The in-plane stress of ZnS (wurtzite) depends on the biaxial strain in the (0001) plane. We seek the setting that gives -3.755 GPa, within 0.300 GPa, using calculations with PBE in VASP. The admissible settings for a run are -2.4, -1.2, +1.2 and +2.4 %. No other values can be treated.

A first calculation at -1.2 % gives a value of -1.778 GPa. Because more stretching needs more tensile stress, a result that is too high tells us on which side of the current setting to look. The next run uses -2.4 % and yields -3.714 GPa. This value is close enough to -3.755 GPa, and the search is complete after two runs.